### Biaxial strain in the (001) plane needed to reach a target volume per atom for Ba2ZrRuO6 (Fm-3m)

Using SIESTA with PBE, we look for the biaxial strain in the (001) plane at which the volume per atom of Ba2ZrRuO6 (Fm-3m) comes to 13.67 Å³, to within 0.03 Å³. Sampling is restricted to -3, -2, -1 and 0 %, with nothing in between.

The search begins at -3 %, with a result of 13.49 Å³.
Next is -2 %, chosen because stretching a crystal usually gives it more volume and the value so far is too low. It gives 13.68 Å³.
The target of 13.67 Å³ is met within the tolerance, and the search is complete after two runs.
By interpolation, the setting for exactly 13.67 Å³ is roughly -2.05 %.